The mean nearest-neighbour distance of Cu (hcp) as a function of biaxial strain in the (11-20) plane

At which biaxial strain in the (11-20) plane does Cu (hcp) reach a mean nearest-neighbour distance of 2.4717 Å, within 0.0020 Å? We answer this with PBEsol calculations in Quantum ESPRESSO. Any run has to use one of 0, +1, +2 and +3 %.

First, at 0 %: 2.5065 Å. Since the opening run used a limiting setting and its value was too high, only one side is left to try. Running +1 % next gives 2.4862 Å.

Linearly, the last two runs point to about +1.7 %. Running at +2 %, the nearest available, yields 2.4714 Å. That is close enough to the target of 2.4717 Å, and the search stops here.